Exercise: search 10 crystals of space group P1 that contain phosphorus for a formation energy of −0.24 eV/atom. The tolerance is 0.03 eV/atom. We calculate one candidate at a time with PBE in VASP 6.6.1. The following table lists the mean atomic mass of each candidate, which is known beforehand.

```
candidate      mean atomic mass (u)
Al4Sb2AsP                      57.2
Al2Ga8Sb6As3P                  79.9
In4Sb2AsP                     101.1
Nb8As5P3                       75.7
Ga4Sb2AsP                      78.5
MgCr2P2O10                     23.3
In7Sb3As3P                    101.8
AlIn5AsP5                      69.2
Si5Ge7P16                      40.9
Ga2In2Sb2AsP                   89.8
```

For crystals of space group P1 that contain phosphorus, earlier results link the mean atomic mass to the formation energy. A higher mean atomic mass mostly comes with a higher formation energy. The search follows this trend.

We start with AlIn5AsP5. The calculation gives −0.28 eV/atom. The last result lies below the target. We pick Nb8As5P3, since its mean atomic mass of 75.7 u is higher. Its result is −0.81 eV/atom. This is unexpected. The result for Nb8As5P3 is further from the target, although its mean atomic mass pointed the other way. Other factors besides the mean atomic mass must matter. We carry on. We are below the target. We therefore move to a higher mean atomic mass. The candidate In4Sb2AsP has 101.1 u and gives −0.15 eV/atom. The last result lies above the target. We pick Ga2In2Sb2AsP, since its mean atomic mass of 89.8 u is lower. Its result is −0.20 eV/atom. We draw a straight line through the last two results. It reaches the target near a mean atomic mass of 80.8 u. The closest candidate left is Al2Ga8Sb6As3P (79.9 u), which gives −0.23 eV/atom. The result agrees with the target −0.24 eV/atom within the tolerance. The search ends with this crystal after five runs.